The objective was a volume per atom of 20.4 Å³, within 0.5 Å³, from one of 10 crystals of three elements. Candidates were calculated one after another in GPAW with PBEsol+D4. Known values of the mean atomic mass for the candidates are tabulated below.

```
candidate                  mean atomic mass (u)
HfPbO3 (cubic perovskite)                    87
SrNbO3 (cubic perovskite)                    46
KAlO3 (cubic perovskite)                     23
GaInAs2 (P-4m2)                              84
SnSeS (P3m1)                                 77
BaTiO3 (P4mm)                                47
PbZrO3 (cubic perovskite)                    69
TaSeS (P3m1)                                 97
BiTeBr (P3m1)                               139
Zr2AlSi (Amm2)                               59
```

Previous results for crystals of three elements had shown that a higher mean atomic mass was mostly accompanied by a larger volume per atom, and the next pick was based on this.

A first calculation for BiTeBr returned 32.5 Å³. The value was above the target. GaInAs2 followed, with a lower mean atomic mass of 84 u, and yielded 25.0 Å³. A straight line through the last two results put the target at a mean atomic mass of about 50 u. Of the remaining candidates, BaTiO3 came nearest (47 u) and gave 12.6 Å³. By linear estimate, the target corresponded to a mean atomic mass of about 70 u. PbZrO3 was the closest remaining match at 69 u and gave 14.0 Å³. Since the value fell short of the target, SnSeS was chosen for its higher mean atomic mass of 77 u. The result was 23.0 Å³. Result: no crystal found. The rule used for the search, together with the results obtained, indicated a mean atomic mass between 69 u and 77 u. None of the candidates not yet tried lay within those limits. The closest was SnSeS, at 23.0 Å³. In total, five runs were made.